Calculations with VASP 6.6.1 at the PBEsol level were used to find the biaxial strain in the (0001) plane for which the mean nearest-neighbour distance of HfWSiC (R3m) lies within 0.0008 Å of 2.2714 Å. I could run the calculations only at the following settings: -1.6, -0.8, 0, +0.8 and +1.6 %.

At 0 %, the first calculation yielded 2.2785 Å. It is known that stretching a crystal usually moves its atoms apart. Because the current value was too high, this pointed to -0.8 % as the next setting, and the run there gave 2.2748 Å. A linear estimate from the last two results puts the target near -1.54 %. I used the closest available setting, -1.6 %, which gave 2.2717 Å. This falls within the tolerance, and the search was complete.

I list the runs here in the order in which they were performed.

```
strain (%)  mean nearest-neighbour distance (Å)
0                                        2.2785
-0.8                                     2.2748
-1.6                                     2.2717
```